Matching a set shear modulus within crystals that contain indium

One candidate at a time, calculations with MACE-MPA-0 in MACE 0.3.16 determine the shear modulus until one of 12 crystals that contain indium gives 46 GPa within 4 GPa.

Each candidate already has a calculated formation energy from earlier work, listed here:

| candidate | structure | formation energy (eV/atom) |
|---|---|---|
| In3AsPN | P3m1 | 0.006 |
| In2CdGeP4 | I-42m | −0.162 |
| Y3Sc2InN6 | C2/m | −1.424 |
| In6As4PN | Pm | −0.126 |
| In4Au4Sn3Sb | Pm | −0.179 |
| InB5Sb4P2 | P3m1 | 0.269 |
| Sc3InO6 | Cm | −3.136 |
| Sc4InN5 | I4/m | −1.515 |
| ScInFeS4 | Imma | −0.900 |
| GaIn2AsP2 | Imm2 | −0.290 |
| Zr2InB | P6_3/mmc | −0.474 |
| In6AsP5 | Cm | −0.118 |

Earlier results for crystals that contain indium show that those with a higher formation energy mostly have a lower shear modulus. This guides the choice of candidates. A calculation for Y3Sc2InN6, the first candidate, gives a shear modulus of 116 GPa. The result exceeds the target. The search moves to a higher formation energy and takes InB5Sb4P2 (0.269 eV/atom), which gives 42 GPa. The search ends here, after two runs, with this crystal as the answer.